## Finding the strain along [11-20] under uniaxial stress that gives W4Se7S (P3m1) a chosen minimum direct gap

This search looks for the strain along [11-20] under uniaxial stress that gives W4Se7S (P3m1) a minimum direct gap of 1.161 eV, to within 0.008 eV. Each run is a PBE+D3(BJ) calculation in VASP. Runs can be made at -3, -2, -1 and 0 % only.

The first run, at -2 %, gives 1.221 eV.

The result is too high. A second run at -3 % shows the direction. It gives 1.279 eV.

A linear estimate from the last two runs puts the target near -1.0 %. The closest setting is -1 %, which gives 1.165 eV.

This is close enough to the target. The search took three runs in all.